# Finding the biaxial strain in the (001) plane that gives NbMo (Cmm2) a chosen density

Let us ask at what biaxial strain in the (001) plane the density of NbMo (Cmm2) equals 9.477 g/cm³, allowing a tolerance of 0.007 g/cm³. The answer comes from calculations with r2SCAN, made in VASP. We are restricted to the settings -1.5, -1, -0.5 and 0 %, since these are the only ones for which calculations can be run.

Starting at -1.5 %, we find 9.520 g/cm³. The value so far is too high. Since stretching a crystal usually lowers its density, the next setting lies on the side that corrects this, and it is -0.5 %. It gives 9.433 g/cm³. A straight line through the last two runs reaches the target at about -1.01 %. The nearest setting available is -1 %, which gives 9.477 g/cm³. This is close enough to the target, and no further run is needed.

It is useful to see the whole sequence at once, and the table below gives each run in the order in which it was made.

| strain (%) | density (g/cm³) |
|---|---|
| -1.5 | 9.520 |
| -0.5 | 9.433 |
| -1 | 9.477 |